Biaxial strain in the (100) plane as a means to set the strain normal to the plane of TiSn3Se2S6 (C2)

We determine, with PBEsol in VASP 6.6.1, the biaxial strain in the (100) plane at which TiSn3Se2S6 (C2) attains a strain normal to the plane of 1.21 % to within 0.10 %. Calculations are available only at -1.6, -0.8, +0.8 and +1.6 %.

We begin at +1.6 % and obtain −1.59 %. With the value too low, the next step follows from physics: a crystal that is stretched in a plane usually gets thinner across it. Hence −0.8 %, giving 0.77 %. A straight line through the last two runs reaches the target at about −1.25 %. The nearest available setting, −1.6 %, gives 1.50 %. The search ends without a match. The target of 1.21 % falls between the results for −1.6 % and −0.8 %, adjacent settings, yet neither is within tolerance. The nearest is −1.6 % (1.50 %). Interpolating linearly, the target would be reached at about −1.28 %.